We look for the pressure that brings the band gap of B6PN5 (R32) to 1.722 eV, within 0.007 eV, using rev-vdW-DF2 calculations in VASP 6.6.1. Runs are possible only at the following settings: 0, 1, 2 and 4 GPa.

Starting at 4 GPa, the result is 1.639 eV.

An extreme setting was tried first, and its value is too low. The search therefore moves to the remaining side, starting with 2 GPa, which yields 1.701 eV.

The last two runs give a linear estimate of about 1.3 GPa. At 1 GPa, the nearest available setting, the result is 1.736 eV.

Neither 1 GPa nor 2 GPa, which are neighbours, gives a result within the tolerance of the target, although 1.722 eV lies between their results. The best is 1 GPa at 1.736 eV. Interpolating linearly gives about 1.4 GPa for the target.